### Finding a wanted maximum zone-centre phonon frequency without LO shift among crystals that contain bromine

One candidate at a time, PBE+D3(BJ) runs in the unnamed plane-wave code look for a crystal among 10 crystals that contain bromine with a maximum zone-centre phonon frequency without LO shift of 183.25 cm⁻¹, within 8.00 cm⁻¹.

Each candidate's mean nearest-neighbour distance, taken from earlier calculations:

| candidate | mean nearest-neighbour distance (Å) |
|---|---|
| LiAsBr4 (C2/m) | 2.66 |
| TaMoBr2N2 (P-6m2) | 2.37 |
| CaCdBr4 (P2/m) | 2.82 |
| Au2IBr (Amm2) | 2.62 |
| Zn2BiBr (R3m) | 2.68 |
| Ca2BrCl3 (P3m1) | 2.77 |
| Cd2AsBr (P3m1) | 2.64 |
| Lu2PBrCl2 (P2/m) | 2.58 |
| AuBiBr4 (Cmmm) | 2.81 |
| Au2BrCl (I4_1md) | 2.35 |

The choice is guided by earlier results for crystals that contain bromine: a larger mean nearest-neighbour distance has mostly come with a lower maximum zone-centre phonon frequency without LO shift.

The search starts with LiAsBr4, which gives 288.35 cm⁻¹. The result is too high. Next comes AuBiBr4, whose mean nearest-neighbour distance is larger (2.81 Å). It gives 172.55 cm⁻¹. Since the result falls short of the target, the next candidate is chosen with a smaller mean nearest-neighbour distance. This is Ca2BrCl3, with a mean nearest-neighbour distance of 2.77 Å, and its calculation yields 280.94 cm⁻¹. Search closed without a match. The results so far and the search rule place the wanted crystal at a mean nearest-neighbour distance between 2.77 Å and 2.81 Å, but none of the untried candidates falls in that range. The closest result was that of AuBiBr4, at 172.55 cm⁻¹.